The question here is at which biaxial strain in its plane the electron affinity of WMo3S8 (single layer) reaches 4.6 eV, within 0.1 eV. We answer it with PBEsol calculations in PySCF. We relaxed the structures with PBE first and then ran the calculations on them. Only a fixed set of settings is available for runs, namely 0, +0.8, +1.6 and +3.2 %.

The first run, at 0 %, gives 4.2 eV.

With the first run at one end of the range and its value too low, the remaining choices all lie on one side. Running +1.6 % gives 4.4 eV.

The last two runs, joined by a straight line, point to about +3.20 %. So we take +3.2 %, the closest available setting, which gives 4.7 eV.

This is close enough to the target of 4.6 eV, which ends the search after three runs.

For reference, this is the full list of runs, oldest first:

| strain (%) | electron affinity (eV) |
|---|---|
| 0 | 4.2 |
| 1.6 | 4.4 |
| 3.2 | 4.7 |